### Crystals that contain tantalum screened for a wanted mean nearest-neighbour distance

Among 12 crystals that contain tantalum, we looked for a mean nearest-neighbour distance of 2.86 Å, within 0.03 Å. The mean nearest-neighbour distance was computed with optB86b-vdW in VASP 6.6.1 for one candidate at a time. The table lists the mean atomic mass of each candidate, which was already known.

| candidate | mean atomic mass (u) |
|---|---|
| TaAg4 (I4/m) | 122 |
| TaAg3 (Cu3Au type) | 126 |
| TaC (P6_3/mmc) | 96 |
| TaNb4N5 (C2/m) | 62 |
| Hf2TaC3 (P-3m1) | 96 |
| TiTa2N3 (Amm2) | 75 |
| TaWTe2Se2 (P-6m2) | 130 |
| TaPt2 (I4/mmm) | 190 |
| TaNb4P5 (C2/m) | 71 |
| TaWMoAs3 (P3m1) | 114 |
| Ta2NbCN2 (P3m1) | 82 |
| ZrTaW (Imma) | 152 |

The choice of candidates followed a trend from earlier results for crystals that contain tantalum. In these, the mean atomic mass and the mean nearest-neighbour distance mostly rise together.

The first calculation, for TaWMoAs3, gives 2.57 Å. To raise the result, we chose ZrTaW, whose mean atomic mass is higher (152 u). This gives 2.86 Å. This is the crystal that was sought.